Matching a required minimum direct gap within crystals that contain silver

This entry records a search among 9 crystals that contain silver for one with a minimum direct gap of 0.723 eV, within 0.100 eV. Candidates are calculated one after another with LAK, using VASP. The geometries come from an earlier relaxation with PBEsol. The table below gives the known mean atomic mass of every candidate.

| candidate | mean atomic mass (u) |
|---|---|
| InAgSe2 (I-42d) | 95.2 |
| NaAgCl2 (R-3m) | 50.4 |
| LiAgCl2 (R-3m) | 46.4 |
| AgO (I4_1/a) | 61.9 |
| AgP2 (P2_1/c) | 56.6 |
| NaAgH2O2 (Pma2) | 27.5 |
| KAgH2O2 (Pm) | 30.2 |
| Ag5Cl4F (I4/mmm) | 70.0 |
| ScAgS2 (R3m) | 54.2 |

Among crystals that contain silver, a higher mean atomic mass has mostly gone with a smaller minimum direct gap in earlier results. The search uses this to pick the next candidate.

1. The search starts with KAgH2O2, which gives 1.601 eV.
2. As the result is too high, the search moves to a higher mean atomic mass, choosing LiAgCl2 (46.4 u). This gives 4.050 eV.
3. Against expectation, the value for LiAgCl2 is further from the target, so the mean atomic mass is only part of the picture. As the result is too high, the search moves to a higher mean atomic mass, choosing InAgSe2 (95.2 u). This gives 0.708 eV.

That matches the target of 0.723 eV, and the search stops after three runs.